At what biaxial strain in the (0001) plane is the maximum zone-centre phonon frequency without LO shift of GaInP2 (P3m1) equal to 338 cm⁻¹, within 1 cm⁻¹? We answer with PBE runs in VASP. We may compute the crystal at 0, +1.5, +3 and +4.5 % and at no other setting.

At 0 %, the first run gives 352 cm⁻¹. An end setting was used first and its value is too high. Only one side is left to search, and +1.5 % comes next, with 346 cm⁻¹. A straight line through the last two runs reaches the target at about +3.5 %. The nearest available setting is +3 %, which gives 342 cm⁻¹. The last two runs, joined by a straight line, meet the target at about +4.5 %. At +4.5 %, the nearest setting, the result is 338 cm⁻¹. This lies within the tolerance, so the search ends after four runs.